The question was which pressure brings the Drude plasma energy of InTe (rock salt) to 6.6 eV, give or take 0.1 eV. I answered it with r2SCAN runs in the unnamed code. We can only run it at 0, 2, 4, 6 and 8 GPa.

I began with a run at 8 GPa. It came out at 7.4 eV.

The first run used a setting at one end of the range, and its value was too high. So only settings on one side are left. Next I tried 4 GPa. It gives 7.1 eV.

That went the right way, but not far enough. Next was 2 GPa, further on. It gave 6.9 eV.

A linear estimate from the last two runs puts the target near -1.0 GPa. I used 0 GPa, the closest setting available. The result was 6.6 eV.

This lies within the tolerance of the target. The search took four runs.